Target density of states near the Fermi level of W (Pm-3n): scan over share of W replaced by Ti

The question was at which share of W replaced by Ti the density of states near the Fermi level of W (Pm-3n) would come to 0.288 states/eV per atom, with a tolerance of 0.010 states/eV per atom. Calculations with HSE06 in the unnamed code were used to answer it. The calculations started from crystal structures that had been relaxed with r2SCAN. Runs could be carried out only at 0, 3.12, 6.25 and 12.5 %.

At 6.25 %, the first calculation gave 0.428 states/eV per atom.

This came out too high, but one run alone did not show the direction, so a second run followed at 12.5 %, giving 0.541 states/eV per atom.

The result moved further from the target, so the search switched direction to 3.12 %, giving 0.336 states/eV per atom.

A straight line through the last two runs reached the target at about 0.9 %. The nearest available setting was 0 %, which gave 0.290 states/eV per atom.

That result was close enough to 0.288 states/eV per atom, so the search stopped after four runs.